## Finding the pressure that gives Pd6Si2Ge (P-6) a target density

At which pressure does the density of Pd6Si2Ge (P-6) reach 9.611 g/cm³, within 0.030 g/cm³? We answer this with a series of PBE calculations in CP2K. Because the runs could be performed only at 0, 3, 6 and 9 GPa, the search for the wanted value is restricted to these settings.

The first run, at 0 GPa, gives 9.511 g/cm³.

The value so far was too low. Because pressure raises the density, the next run used 6 GPa, which gave 9.842 g/cm³.

From the last two runs, a linear estimate puts the target at roughly 1.8 GPa. At 3 GPa, the closest setting available, the result is 9.683 g/cm³.

No setting reached the target. The neighbouring settings 0 GPa and 3 GPa bracket 9.611 g/cm³, but neither result falls within the tolerance. The closer of the two is 3 GPa, at 9.683 g/cm³, and a straight line between the two results reaches the target at about 1.7 GPa.